To find the biaxial strain in the (001) plane that gives Si2GeN4 (P2_1/m) a density of 4.041 g/cm³ (within 0.020 g/cm³), I ran a series of PET-OMat-S calculations in UPET. Runs can be set up at -3, -1.5, 0, +1.5 and +3 %, but not at any setting other than these.

A first run at +1.5 % comes out at 3.811 g/cm³. The value so far is too low. Since stretching a crystal usually lowers its density, the next setting to try is 0 %, which gives 3.885 g/cm³. From a straight line through the two most recent results, the target should be at about -3.2 %. The run at -3 %, as close as possible to that, gives 4.043 g/cm³. This is within tolerance. The answer is -3 %, with 4.043 g/cm³ against the target of 4.041 g/cm³, found in three runs.